Target: a minimum direct gap of 4.22 eV for Zr3HfO8 (P-4m2), within 0.01 eV. I vary the biaxial strain in the (001) plane and calculate with PBE, using Quantum ESPRESSO 7.5. I can only run the calculation at -1.5, -0.75, 0, +0.75 and +1.5 %.

I start at 0 %. It gives 4.14 eV. Too low. One run does not show which way to go, so I try +0.75 %. It gives 4.09 eV. From a straight line through the last two runs: about −1.20 %. Next run at −1.5 %, the closest I can use. Result: 4.25 eV. A straight line through the last two runs reaches the target at about −1.08 %. The nearest setting available is −0.75 %, which gives 4.20 eV. The results for −1.5 % and −0.75 % lie on either side of 4.22 eV, and these two settings are neighbours. Both are outside the tolerance, so the search stops here. −0.75 % comes closest, with 4.20 eV. A linear estimate gives −1.05 % for the target.